### Target volume per atom of Hg5Se2S3 (R3m): scan over biaxial strain in the (0001) plane

The question was at which biaxial strain in the (0001) plane the volume per atom of Hg5Se2S3 (R3m) would come to 26.83 Å³, with a tolerance of 0.04 Å³. Calculations with PBEsol in Quantum ESPRESSO were used to answer it. The available settings were -1, 0, +1 and +2 %, and no runs were made at other values.

The search began with a run at +1 % and a result of 27.10 Å³. So far the value had been too high. It is established that stretching a crystal usually gives it more volume, so −1 % was chosen for the next run, and it gave 26.52 Å³. A linear estimate from the last two runs put the target at about +0.1 %, so we ran at 0 %, the closest setting available. It gave 26.81 Å³. That result was close enough to 26.83 Å³, so the search stopped after three runs.